# A scan over the biaxial strain in the (100) plane to reach a wanted density for Al3Ga3In2N8 (Pm)

We want to find the biaxial strain in the (100) plane that brings the density of Al3Ga3In2N8 (Pm) to 5.504 g/cm³, give or take 0.006 g/cm³, using PBEsol in VASP 6.6.1. Runs can be done at -1, -0.5, 0, +0.5 and +1 %, but not at any setting in between or beyond.

We start at 0 % and get 5.474 g/cm³. So far the value is too low. Since stretching a crystal usually lowers its density, the next setting to try is −0.5 %, which gives 5.506 g/cm³.

This result is close enough, so no further runs are needed. For exactly 5.504 g/cm³, interpolation between the runs gives a setting of about −0.469 %.